# Finding the biaxial strain in the (001) plane at which ZnGa4CdO8 (C2/m) has the desired minimum direct gap

The aim is to find the biaxial strain in the (001) plane at which the minimum direct gap of ZnGa4CdO8 (C2/m) comes to 0.72 eV, within 0.01 eV. Calculations with PBE+D3(BJ) in CP2K 2026.2 are used for this. The crystal structures had been relaxed beforehand with a different method, PBE. The runs are restricted to the settings -1, -0.5, 0, +0.5 and +1 %. Intermediate values cannot be computed.

The first run, at -1 %, gives 0.76 eV.
The first value, obtained at the extreme setting, exceeds the target. Only one side is left open, and the next run, with 0 %, gives 0.72 eV.
This agrees with the target of 0.72 eV within the tolerance. The search stops.